This section determines the strain along [0001] under uniaxial stress at which FeRuBi2O6 (R3) has a uniaxial stress of −2.0 GPa, to within 0.2 GPa, using SevenNet-l3i5 calculations in SevenNet 0.13.0. Only a fixed set of settings could be run, namely -3, -1.5, +1.5 and +3 %.

My first calculation was made at +3 % and gave 1.9 GPa. It is known that more stretching needs more tensile stress. Because the current value was too high, this pointed to +1.5 % as the next setting, and the run there gave 1.0 GPa. According to a linear estimate, the target lies at about −3.5 %. The run at −3 %, as close to this as the settings allow, gave −1.9 GPa. The result meets the target of −2.0 GPa within the tolerance, which ended the search after three runs.